Screening crystals of space group Cm for a wanted value of formation energy

I search 9 crystals of space group Cm for a formation energy of -0.65 eV/atom, allowing 0.05 eV/atom. One candidate at a time, I compute the formation energy with rVV10 in the unnamed plane-wave code.

From earlier calculations, the candidates have the following mean nearest-neighbour distances.

| candidate | mean nearest-neighbour distance (Å) |
|---|---|
| ReSnSe2S2 | 2.489 |
| Sn4NClF4 | 2.197 |
| GaIn5Se6 | 2.651 |
| NbSnSeS3 | 2.506 |
| AsP3Te6 | 2.680 |
| Pb4NClF4 | 2.333 |
| Ge4NClF4 | 1.997 |
| Ge2SnSb6Te9S3 | 2.954 |
| Nb4Te5S3 | 2.629 |

In earlier results for crystals of space group Cm, the formation energy is mostly higher when the mean nearest-neighbour distance is larger. This tells me which candidate to try. I begin with Sn4NClF4 and get a formation energy of -1.53 eV/atom. The value is too low, so the next candidate is Nb4Te5S3, with a larger mean nearest-neighbour distance of 2.629 Å. It yields -0.67 eV/atom. This crystal meets the requirement, and the search ends.